Finding the biaxial strain in the (0001) plane that gives Te (P3_121) a chosen density

Here we look for the biaxial strain in the (0001) plane at which the density of Te (P3_121) equals 5.97 g/cm³, within 0.01 g/cm³, based on r2SCAN calculations in GPAW 26.7.0. Runs are available only at the following settings: -1, 0, +1 and +2 %.

The first calculation is done at 0 % and comes out at 5.88 g/cm³.

So far the result is too low. It is known that stretching a crystal usually lowers its density, which points the search toward -1 %. That run gives 5.97 g/cm³.

The run at -1 %, with 5.97 g/cm³, meets the target. The search needed two runs.